We search 10 crystals that contain molybdenum for a density of states near the Fermi level of 0.55 states/eV per atom, within 0.02 states/eV per atom. Candidates are calculated one by one with r2SCAN+SOC in the unnamed plane-wave code. The structures were relaxed beforehand with r2SCAN. The candidates and their known mean atomic mass are as follows.

```
candidate           mean atomic mass (u)
TaPtMo2 (P4_2/mmc)                141.98
Ag2Mo3 (C2/m)                     100.72
TaMoN (P4/nmm)                     96.97
TaNb4Mo5 (P4/mmm)                 103.23
Ta3WMo2 (P4/mmm)                  153.10
WMo8 (I4/mmm)                     105.72
MoAs (Pnma)                        85.44
NbPtMo2 (P4_2/mmc)                119.97
TiTa4Mo5 (P4/mmm)                 125.14
Ta2WMoC4 (Amm2)                    86.22
```

For crystals that contain molybdenum, earlier results show that a higher mean atomic mass mostly goes with a higher density of states near the Fermi level. This guides the choice. Starting with TaPtMo2, we obtain 1.08 states/eV per atom. That is too high. So we take a crystal with a lower mean atomic mass: TaMoN, at 96.97 u. It gives 0.25 states/eV per atom. With a straight line through the last two results, we expect the target near a mean atomic mass of 113.24 u. We take NbPtMo2 (119.97 u) and get 1.15 states/eV per atom. A linear estimate from the last two points gives a mean atomic mass of about 104.64 u. Of those left, WMo8 comes nearest, with 105.72 u. It gives 0.54 states/eV per atom. This crystal fits. No further candidate is needed.